What biaxial strain in the plane normal to [001] brings the pressure of GaCuSe2 (chalcopyrite) to 1.9 GPa, within 0.2 GPa? This was settled by calculations with PBE, using the unnamed code. Runs can only be carried out at the following settings: -3.39, -0.38, +2.75 and +3.15 %.

First, a run at +2.75 % was made, giving -1.3 GPa. Because the result so far was too low and stretching a crystal lowers the pressure in it, -3.39 % was chosen next. It gave 1.9 GPa. The target of 1.9 GPa is met within the tolerance, so no further runs were needed.